# Value of strain along [0001] under uniaxial stress giving a required minimum direct gap for InP (wurtzite)

Sought: the strain along [0001] under uniaxial stress at which InP (wurtzite) has a minimum direct gap of 1.71 eV, within 0.02 eV. Calculated with PBE0 in the unnamed plane-wave code. Structures were relaxed beforehand with PBE. No settings other than 0, +1.5, +3 and +4.5 % are available for runs.

Starting at 0 % gives 1.95 eV. The result of the first run, made at an end of the range, is too high. Only settings on one side are left, and +3 % comes next, giving 1.70 eV. Result at +3 %: 1.70 eV. This meets the target of 1.71 eV.